Finding the strain along [0001] under uniaxial stress that gives Cs2HF (R-3m) a chosen volume per atom

For Cs2HF (R-3m), we look for the strain along [0001] under uniaxial stress that gives a volume per atom of 30.525 Å³, to within 0.020 Å³. Each run is a PBE calculation in GPAW. The choice is restricted to -1.2, 0, +1.2 and +2.4 %, since these are the only settings at which a run can be made.

The first run, at 0 %, gives 30.686 Å³.

So far the value is too high. Physics gives a clear hint here: stretching a crystal usually gives it more volume. Following that hint, we move to -1.2 % and obtain 30.529 Å³. This meets the tolerance, and no further runs are needed.